This study searches among 9 crystals of space group C2/m that contain nitrogen for one with a density of 11.59 g/cm³, to within 0.30 g/cm³, calculating candidates one by one with r2SCAN in VASP 6.6.1. The mean atomic mass of each candidate is known beforehand and appears in the table below.

```
candidate      mean atomic mass (u)
MgCd2C3N6                        31
La2Sc8AlInN12                    39
Zr5C2N3                          52
Ti2V2CN                          37
YSc5N6                           33
ZrHf3N4                          85
ZrHf2Ti2N5                       61
B2AsN                            28
TaNbN2                           75
```

Earlier results for crystals of space group C2/m that contain nitrogen show that those with a higher mean atomic mass mostly have a higher density. This trend guides the choice of the next candidate.

For B2AsN, the first candidate, the result is 4.21 g/cm³. The value is below the target. The next candidate therefore has a higher mean atomic mass: TaNbN2, at 75 u, gives 11.59 g/cm³. Its result matches the target of 11.59 g/cm³ within the tolerance, so the search stops after two runs with this crystal.